### Strain along [001] under uniaxial stress needed for a given band gap of SiGeO4 (Cmmm)

Which strain along [001] under uniaxial stress gives SiGeO4 (Cmmm) a band gap of 2.96 eV, within 0.02 eV? Runs with PBEsol in GPAW are used to find it. Runs are available only at -2, -1, 0, +1 and +2 %.

The first run, at 0 %, gives 2.90 eV. This is below the target. A second run at −2 % is needed to see the trend. It gives 3.10 eV.

From a straight line through the last two runs, the target lies at about −0.6 %. At −1 %, the nearest setting, the result is 3.00 eV. No available setting reaches 2.96 eV within the tolerance. The bracketing neighbours are −1 % and 0 %. The closest result is 3.00 eV, from −1 %. A straight line through both results crosses the target at roughly −0.6 %.